## Which of the crystals of space group Amm2 has the wanted maximum zone-centre phonon frequency without LO shift

Using PET-OMAD-S in UPET 0.3.1, candidates among 12 crystals of space group Amm2 are calculated one by one until one has a maximum zone-centre phonon frequency without LO shift within 30 cm⁻¹ of 885 cm⁻¹. The volume per atom of each candidate is known from earlier calculations:

```
candidate,volume per atom (Å³)
Al4Sb3As,27.499
Zr2GaBi,21.523
RbBC7,13.736
Ca2InSb,29.159
Ta2WCN2,11.250
Ca2GaSb,26.942
ZrWO5,14.201
Ta5NbC3N3,11.610
HfNbSi4,15.248
TaW3N4,10.248
Ca2AlSb,27.670
Ta2Nb3P5,15.500
```

Earlier results for crystals of space group Amm2 show that those with a larger volume per atom mostly have a lower maximum zone-centre phonon frequency without LO shift. This guides the choice of the next candidate. The search begins with Ca2GaSb, which gives 189 cm⁻¹. Below the target: a smaller volume per atom is needed, and RbBC7, at 13.736 Å³, gives 1475 cm⁻¹. Drawing a straight line through the last two results gives a volume per atom of about 19.795 Å³ for the target. Next, then, is Zr2GaBi (21.523 Å³), with 210 cm⁻¹. By a linear estimate from the last two results, the target lies at a volume per atom near 17.368 Å³. Closest among the rest is Ta2Nb3P5, at 15.500 Å³, which gives 378 cm⁻¹. Since the value is too low, the search moves to a smaller volume per atom. The choice is ZrWO5 (14.201 Å³), which gives 902 cm⁻¹. The search therefore ends here, after five runs, with the crystal that reaches 885 cm⁻¹.